Among 10 crystals of space group R3, a crystal is sought whose minimum direct gap is 1.378 eV, to within 0.100 eV. For this purpose the minimum direct gap is calculated candidate by candidate with revPBE using GPAW. The structures used here had previously been relaxed with PBE.

Values of the mean atomic mass, known beforehand for every candidate, are collected in the following table.

| candidate | mean atomic mass (u) |
|---|---|
| Mg2WGeO6 | 40.1 |
| Li2TaPO6 | 32.2 |
| LaYCr2O6 | 42.8 |
| Cd2GeSnO6 | 51.2 |
| AlGa2InO6 | 37.7 |
| LaScAlBiO6 | 51.6 |
| NaLiNb2O6 | 31.2 |
| Li2TaVO6 | 34.2 |
| NaLiBi2O6 | 54.4 |
| GaIn3O6 | 51.0 |

The choice is guided by a trend seen in earlier results for crystals of space group R3: among them, a higher mean atomic mass mostly goes with a smaller minimum direct gap.

For the first candidate, LaScAlBiO6, the calculation gives 2.643 eV. A crystal with a higher mean atomic mass is needed because the last value is too high. The choice falls on NaLiBi2O6 (mean atomic mass 54.4 u), which gives 1.439 eV. The result lies within the tolerance of the target, so this is the crystal that was looked for, and the search is concluded after two runs.